Starting from 14 crystals of three elements, candidates were calculated one by one with PBEsol in SIESTA to find one with a formation energy of -3.2312 eV/atom, within 0.0800 eV/atom. Values of the mean nearest-neighbour distance were available from earlier calculations for all candidates. They are collected in the table below.

| candidate | structure | mean nearest-neighbour distance (Å) |
|---|---|---|
| LaNbO4 | I4_1/a | 1.98 |
| HfMoS4 | Cmmm | 2.40 |
| LaMnCu2 | P4/mmm | 2.68 |
| TaWN | P3m1 | 2.17 |
| Al2Cu3Ag3 | Pm | 2.61 |
| ZnSn4S5 | I4/mmm | 2.59 |
| LiCuSb | P6_3mc | 2.65 |
| ScAlN2 | P4/nmm | 2.03 |
| ScZn3B | Pm-3m | 2.24 |
| Sr5AlIn4 | P4/mmm | 3.45 |
| Zr2Hf2N3 | R3m | 2.25 |
| K3NbO8 | I-42m | 1.83 |
| InAgAu4 | P-6m2 | 2.74 |
| Zn2AuGe | F-43m | 2.76 |

Among crystals of three elements, a larger mean nearest-neighbour distance mostly went with a higher formation energy in earlier results, and the search made use of this. First, InAgAu4 was calculated, giving -0.0647 eV/atom. Being too high, this pointed to a crystal with a smaller mean nearest-neighbour distance. The choice was LaNbO4, with 1.98 Å, and it gave -3.2461 eV/atom. This was the crystal that had been looked for, and the search ended after two runs.